**CsPbBr3 (cubic perovskite): mean nearest-neighbour distance controlled by share of Pb replaced by Sn**

The mean nearest-neighbour distance of CsPbBr3 (cubic perovskite) is to be brought to 3.183 Å, within 0.003 Å, by varying the share of Pb replaced by Sn. Each run is an r2SCAN calculation in the unnamed code. Only the settings 0, 33.3, 66.7 and 100 % are available for runs.

The search starts at 66.7 %, which gives 3.161 Å. This is too low, and one run does not show which way to go. A second run at 0 % gives 3.214 Å. By a straight line through the last two points, the target lies at about 39 %. 33.3 % is nearest and gives 3.182 Å. The target 3.183 Å is met within the tolerance, and the search ends.